## A target mean nearest-neighbour distance among crystals that contain strontium

Using SIESTA at the optB88-vdW level, we looked for a crystal among 10 crystals that contain strontium whose mean nearest-neighbour distance is 1.96 Å, within 0.05 Å, one calculation at a time. For all candidates the mean atomic mass is already available:

\begin{tabular}{lrr}
\hline
candidate & structure & mean atomic mass (u) \\
\hline
Sr2TiBiO6 & P4/mmm & 52.8 \\
Sr2HfSnO6 & I4/m & 56.8 \\
Sr3As2 & Immm & 82.5 \\
Sr2NbAlO6 & P4/mmm & 39.1 \\
Sr2RuH6 & Fm-3m & 31.4 \\
Sr3Ti2RuO9 & P-3m1 & 40.2 \\
Sr3As2 & R-3c & 82.5 \\
SrO2 & I4/mmm & 39.9 \\
K2Sr3La2O7 & Immm & 52.2 \\
SrPb3 & Cu3Au type & 177.3 \\
\hline
\end{tabular}

The choice is guided by earlier results for crystals that contain strontium: in these, a higher mean atomic mass usually comes with a larger mean nearest-neighbour distance.

First up is SrPb3: its mean nearest-neighbour distance comes out at 3.58 Å.

The value is too high, so the next candidate, Sr2HfSnO6, has a lower mean atomic mass (56.8 u). It yields 2.19 Å.

The last two results, taken on a straight line, point to a mean atomic mass near 36.9 u. Next is Sr2NbAlO6, closest at 39.1 u. It gives 2.10 Å.

The result is above the target, so we moved to Sr2RuH6, whose mean atomic mass is lower at 31.4 u. It gives 1.95 Å.

That identifies the crystal sought, and no further candidates are needed.